Which of the crystals that contain indium has the wanted elastic constant C11?

The task is to find, among 15 crystals that contain indium, a crystal whose elastic constant C11 is 465.85 GPa. A deviation of 10.00 GPa is allowed. The calculations use PET-MAD-S 1.6 in UPET 0.3.1, one crystal after another. Start with what is known. Earlier calculations give the following mean nearest-neighbour distances for the candidates.

| candidate | mean nearest-neighbour distance (Å) |
|---|---|
| AlInAs2 (R3m) | 2.5001 |
| Y2GaInSe6 (P-3m1) | 2.7650 |
| In6Au2Sn (P-3m1) | 2.8742 |
| Ga5In3Sb8 (P3m1) | 2.6970 |
| ScInO3 (P6_3/mmc) | 2.0834 |
| AlIn6P7 (R3m) | 2.5110 |
| Ga2InSbN2 (P3m1) | 2.1192 |
| KGaIn2 (F-43m) | 3.2668 |
| LaAlInN3 (P3m1) | 2.2821 |
| InB3N4 (P-43m) | 1.7095 |
| AlGaIn4Sb2As4 (P3m1) | 2.5812 |
| GaIn4Sb2P3 (R3m) | 2.5832 |
| Y2Sc5InN8 (P4/mmm) | 2.2814 |
| GaInBiP (P3m1) | 2.6012 |
| SrInN (P4_2/mmc) | 2.3380 |

Among crystals that contain indium, a larger mean nearest-neighbour distance mostly goes with a lower elastic constant C11. This is known from earlier results, and it guides our choice.

For Y2Sc5InN8, the first candidate, we get 346.27 GPa. We are too low. A crystal with a smaller mean nearest-neighbour distance should help. ScInO3 has 2.0834 Å and gives 270.11 GPa. For ScInO3 the value moved the wrong way. The rule of thumb fails here. The mean nearest-neighbour distance alone does not decide the result. We continue. We are too low. A crystal with a smaller mean nearest-neighbour distance should help. InB3N4 has 1.7095 Å and gives 466.38 GPa. This matches the target of 465.85 GPa, so this crystal is the answer.